Using MACE 0.3.16 with MACE-MPA-0, candidates among 12 crystals that contain gallium are calculated one by one until one has a shear modulus of 49 GPa, within 2 GPa.

Each candidate already has a calculated formation energy. These are:

| candidate | formation energy (eV/atom) |
|---|---|
| GaIn2Sb3 (Pm) | -0.126 |
| GaAlSb2 (Ima2) | -0.168 |
| GaIn6P7 (R3m) | -0.243 |
| ScGa11Ge6O30 (P1) | -1.990 |
| Al3GaCu4O8 (P-3m1) | -2.014 |
| Al2GaSb2As (Imm2) | -0.230 |
| AlGa2SbAs2 (Pm) | -0.297 |
| GaNi2Bi (Pmn2_1) | -0.129 |
| GaInAg2TeSe3 (P1) | -0.417 |
| Ga5InAs2N4 (Cm) | -0.165 |
| Ga3InN4 (Cm) | -0.354 |
| La3GaN4 (Pm-3m) | -0.818 |

Guide for the choice: in earlier results for crystals that contain gallium, a higher formation energy mostly comes with a lower shear modulus. First candidate: AlGa2SbAs2, with a shear modulus of 29 GPa. The result lies below the target. The next candidate therefore has a lower formation energy: La3GaN4, at -0.818 eV/atom, which gives 49 GPa. Search ends at La3GaN4, which gives 49 GPa.